This section looks for the pressure at which the lattice parameter c of HfTiO4 (I-4m2) comes to 9.9989 Å (to within 0.0300 Å). The calculations use SevenNet-0 in SevenNet 0.13.0. Only the settings 0, 5, 10 and 20 GPa are available for calculation.

The first run, at 0 GPa, gives 10.1781 Å.
As things stand the result is too high. We know that pressure usually shortens the lattice parameters, and this points towards 10 GPa. That setting gives 9.8551 Å.
The last two points, joined by a straight line, reach the target at about 5.5 GPa. The closest available setting, 5 GPa, gives 10.0185 Å.
This is within the tolerance of the target, and the search is complete.